# A target band gap among films with (11-20) faces

We look among 11 films with (11-20) faces for one whose band gap is 2.640 eV, to within 0.080 eV. Each candidate is calculated separately with PBEsol+D3(BJ) in SIESTA 5.4.2. The table lists the mean nearest-neighbour distance of every candidate, taken from earlier calculations.

```json
[
  {"candidate": "Cd2HgS3(11-20)", "crystal structure": "P3m1", "film": "6.2 Å", "mean nearest-neighbour distance (Å)": 2.479},
  {"candidate": "Zn2AsBr(11-20)", "crystal structure": "R3m", "film": "4.1 Å", "mean nearest-neighbour distance (Å)": 2.384},
  {"candidate": "ZnCdSe2(11-20)", "crystal structure": "R3m", "film": "4.1 Å", "mean nearest-neighbour distance (Å)": 2.448},
  {"candidate": "MgZnO2(11-20)", "crystal structure": "P3m1", "film": "9.8 Å", "mean nearest-neighbour distance (Å)": 1.933},
  {"candidate": "KBiS2(11-20)", "crystal structure": "R-3m", "film": "8.3 Å", "mean nearest-neighbour distance (Å)": 2.737},
  {"candidate": "Zn3Cd2S5(11-20)", "crystal structure": "R3m", "film": "3.9 Å", "mean nearest-neighbour distance (Å)": 2.309},
  {"candidate": "CdS(11-20)", "crystal structure": "wurtzite", "film": "8.3 Å", "mean nearest-neighbour distance (Å)": 2.470},
  {"candidate": "RbLaF4(11-20)", "crystal structure": "R-3m", "film": "6.2 Å", "mean nearest-neighbour distance (Å)": 2.381},
  {"candidate": "MgHgS2(11-20)", "crystal structure": "R3m", "film": "8.1 Å", "mean nearest-neighbour distance (Å)": 2.435},
  {"candidate": "Sr2IN(11-20)", "crystal structure": "R-3m", "film": "5.9 Å", "mean nearest-neighbour distance (Å)": 2.656},
  {"candidate": "In2S3(11-20)", "crystal structure": "R-3c", "film": "6.6 Å", "mean nearest-neighbour distance (Å)": 2.516}
]
```

In earlier results for films with (11-20) faces, mean nearest-neighbour distance and band gap mostly move in opposite directions: a larger mean nearest-neighbour distance, a smaller band gap. That tells us where to look.

ZnCdSe2(11-20) first. Its band gap is 2.360 eV. Since that is too low, we pick a crystal with a smaller mean nearest-neighbour distance, namely Zn2AsBr(11-20) at 2.384 Å. It gives 2.653 eV. That fits, so the search stops with this crystal after two runs.